To identify which of 12 crystals of two elements reaches a transverse speed of sound of 4.95 km/s, within 0.10 km/s, the candidates are calculated in turn with PET-MAD-S 1.6 in UPET.

Values of the mean nearest-neighbour distance, obtained in earlier calculations, are given for each candidate in the following table.

```
candidate       mean nearest-neighbour distance (Å)
GaP (R-3m)                                   2.2908
Al6Ag (R-3)                                  2.8181
NbW3 (Cmmm)                                  2.7422
Cu2O (Pn-3m)                                 1.8367
TaW3 (P2/m)                                  2.7630
TaW3 (Ama2)                                  2.6253
NbAu3 (P4/mmm)                               2.8851
SiGe (P-3m1)                                 2.3950
YB6 (Pm-3m)                                  1.8138
TiMo3 (P4/mmm)                               2.7269
Au7Sn (Fm-3m)                                2.9639
Si3Ge (P3m1)                                 2.3711
```

Earlier results for crystals of two elements indicate that a larger mean nearest-neighbour distance mostly comes with a lower transverse speed of sound, and the candidates are chosen with this in mind.

A transverse speed of sound of 2.38 km/s is obtained for the first candidate, TaW3 (P2/m).

As the value is too low, Cu2O is calculated next, its mean nearest-neighbour distance being smaller at 1.8367 Å. The result is 1.23 km/s.

The value obtained for Cu2O does not follow the expected tendency and moves away from the target. The mean nearest-neighbour distance alone is thus not decisive, and the search proceeds. As the value is too low, YB6 is calculated next, its mean nearest-neighbour distance being smaller at 1.8138 Å. The result is 5.01 km/s.

With this result, the search is concluded. This crystal meets the target.